The minimum direct gap of AlB3N4 (Imm2) is to be brought to 2.76 eV, within 0.01 eV, by choosing the pressure. optB88-vdW calculations in SIESTA are used. All structures were first relaxed with r2SCAN+rVV10. The values were then calculated on these structures. Runs can be made at 0, 1, 2 and 4 GPa only.

The first run, at 0 GPa, gives 2.92 eV. A result that is too high at an extreme setting leaves settings on one side only. The search therefore continued with 1 GPa. This run gave 2.87 eV. The last two runs define a straight line. It meets the target at about 3.2 GPa. The next run is at 4 GPa, the nearest setting. The result is 2.76 eV. This is close enough to the target. The search took three runs in all.